At what strain along [001] under uniaxial stress does the uniaxial stress of VSnS4 (P2/m) reach -1.99 GPa, within 0.20 GPa? This is determined by calculations with PBE+D3(BJ) in VASP. The available settings are limited to -1.6, -0.8, +0.8 and +1.6 %, and no runs can be made at other values.

A first run is made at -0.8 %. It gives -1.03 GPa. The value obtained is too high. Physically, more stretching needs more tensile stress. The search accordingly proceeds to -1.6 %, with a result of -2.05 GPa. The target is -1.99 GPa, and this result falls within the tolerance. The search ends after two runs.